## Finding the biaxial strain in the (110) plane at which AlW2 (P4_2/mnm) reaches a target mean nearest-neighbour distance

At which biaxial strain in the (110) plane the mean nearest-neighbour distance of AlW2 (P4_2/mnm) comes to 2.578 Å, within 0.001 Å, is settled here by calculations with PBE in the unnamed plane-wave code. Within this work, runs are possible at -0.5, 0, +0.5 and +1 % and at no other settings.

Starting at 0 %, the calculation gives 2.567 Å. It is known that stretching a crystal usually moves its atoms apart. With the present value too low, the next run therefore uses +0.5 %, which yields 2.572 Å.

Drawing a straight line through the last two results puts the target at about +1.10 %, so the next run is at +1 %, the nearest setting available. It gives 2.578 Å. With this value inside the tolerance, the search is complete after three runs.